**Finding a chosen density among crystals of space group P-6m2**

Which of 8 crystals of space group P-6m2 has a density of 14.929 g/cm³, within 0.300 g/cm³? The density is calculated for one candidate at a time. The calculations use r2SCAN-L in VASP. The mean atomic mass is already available for all candidates. The table gives it.

| candidate | mean atomic mass (u) |
|---|---|
| W3Mo2C5 | 80.3 |
| Ta2W3C5 | 97.3 |
| Mg2CrMoN4 | 31.6 |
| CrMoP2 | 52.5 |
| V2W3C5 | 71.3 |
| TiW3N4 | 81.9 |
| TiMo3N4 | 49.0 |
| TiTa3N4 | 80.8 |

Earlier results for crystals of space group P-6m2 show a trend. Those with a higher mean atomic mass mostly have a higher density. This guides the choice. Start with TiMo3N4. The calculation gives 8.124 g/cm³. This lies below the target. A higher mean atomic mass should help. Ta2W3C5 is taken next, with a mean atomic mass of 97.3 u. The result is 14.782 g/cm³. The search ends here. This crystal is the one sought.